The workflow calculates the Sommerfeld coefficient of 15 crystals of two elements, one at a time. It stops when a result lies within 1.0 mJ/(K²·mol of atoms) of 17.1 mJ/(K²·mol of atoms). The calculations use PBEsol+DMFT in w2dynamics 1.1.5 on the bands of Quantum ESPRESSO 7.5. Structure relaxation was done in a separate step with PBEsol. DMFT describes the paramagnet at 600 K.

Earlier calculations give the quasiparticle mass enhancement for every candidate. They are listed below.

| candidate | structure | mass enhancement |
|---|---|---|
| Co4Ni | Immm | 2.2 |
| Fe3Sn | Cu3Au type | 4.7 |
| MnCo | R-3m | 1.9 |
| NbV3 | P4/mmm | 1.4 |
| HfMo2 | cubic Laves | 1.1 |
| TiGa12 | Im-3 | 1.1 |
| FeGe | P6/mmm | 2.6 |
| Zn6Mo | Fm-3m | 1.2 |
| FeN | I4/mmm | 4.1 |
| NiPt2 | I4/mmm | 1.4 |
| Co2Ni | I4/mmm | 2.2 |
| CoPd | Pmma | 4.9 |
| Ni2Si | antifluorite | 1.2 |
| CoW | R-3m | 1.5 |
| V8Cr | I4/mmm | 1.3 |

For crystals of two elements, earlier results show a trend. Where the quasiparticle mass enhancement is larger, the Sommerfeld coefficient is mostly larger. The choice of candidates follows this trend.

The first candidate is TiGa12. Its Sommerfeld coefficient comes out as 1.3 mJ/(K²·mol of atoms). The result lies below the target. The search moves to a larger quasiparticle mass enhancement. The next candidate is FeGe, with 2.6. It yields 20.1 mJ/(K²·mol of atoms). The result lies above the target. The search moves to a smaller quasiparticle mass enhancement. The next candidate is Co2Ni, with 2.2. It yields 16.4 mJ/(K²·mol of atoms). This is the crystal the search was looking for. It was found after three runs.